At which share of K replaced by Cs does the lattice parameter a of KNaSe (half-Heusler) come to 7.75 Å, within 0.03 Å? Calculations with PBEsol+D3 in SIESTA 5.4.2 are used to answer this. The available settings were limited to 0, 25, 50, 75 and 100 %.

The first run, at 25 %, gives 7.33 Å. This is too low, and one run does not show which way to go, so a second run is made at 0 %. It gives 7.19 Å. The last step went the wrong way, so the next run is at 75 %, on the other side. It gives 7.60 Å. The last step went the right way but not far enough, so the next run is at 100 %, further on. It gives 7.73 Å. With this value inside the tolerance, the search stops after four runs.

Below, the runs are collected in the order in which they were performed.

```
share replaced (%),a (Å)
25,7.33
0,7.19
75,7.60
100,7.73
```